Target: a volume per atom of 28.98 Å³ for ZnTe (wurtzite), within 0.03 Å³. The setting varied is strain along [11-20] under uniaxial stress, and each run is carried out with HSE06 in VASP 6.6.1. No intermediate settings are available, as runs are limited to -2, -1, 0, +1 and +2 %.

At -2 %, the initial run yields 28.70 Å³. At this point the result is too low. It is known that stretching a crystal usually gives it more volume, so the search moves to -1 %, obtaining 28.85 Å³. A linear estimate from the last two results puts the target at roughly -0.1 %, so the next run is at 0 %. It gives 28.99 Å³. The result is close enough to 28.98 Å³, and the search stops here after three runs.

All runs from this workflow are summarised in the following table, in order of execution.

\begin{tabular}{lr}
\hline
strain (\%) & volume per atom (Å³) \\
\hline
-2 & 28.70 \\
-1 & 28.85 \\
0 & 28.99 \\
\hline
\end{tabular}